# Looking through crystals that contain aluminium for a crystal of the right maximum zone-centre phonon frequency without LO shift

Among 15 crystals that contain aluminium, the goal is a maximum zone-centre phonon frequency without LO shift of 755.45 cm⁻¹, within 10.00 cm⁻¹. Candidates are calculated individually with PBE using the unnamed code. Each candidate's mean atomic mass is known beforehand and shown below.

| candidate | structure | mean atomic mass (u) |
|---|---|---|
| Sc6Al2CN | Fm-3m | 35 |
| Al5As2P3 | R3m | 38 |
| Mn2AlGa | Pmmm | 52 |
| TiAlIr2 | P4/mmm | 115 |
| AlRh | CsCl type | 65 |
| Al6CuPt2 | I4/mmm | 68 |
| Al3CuPt | P3m1 | 68 |
| Mg6Zn2AlN | P4/mmm | 32 |
| YAl2N3 | Cmcm | 31 |
| AlIn2As2N | Imm2 | 70 |
| TiAlRh | P3m1 | 59 |
| Y2ScAlO6 | R3 | 35 |
| ScAlIn2N4 | P-42m | 45 |
| Y3AlN4 | R-3m | 44 |
| AlCuSiSe4 | I-4 | 62 |

Earlier results for crystals that contain aluminium suggest that a higher mean atomic mass usually goes with a lower maximum zone-centre phonon frequency without LO shift, and we use that to guide the choice.

First up is Al3CuPt, and its maximum zone-centre phonon frequency without LO shift is 360.81 cm⁻¹. Since the result is too low, I moved to a crystal with a lower mean atomic mass, namely YAl2N3 (31 u), which gives 761.10 cm⁻¹. With this result the crystal counts as a match for 755.45 cm⁻¹, and no further candidates need to be checked.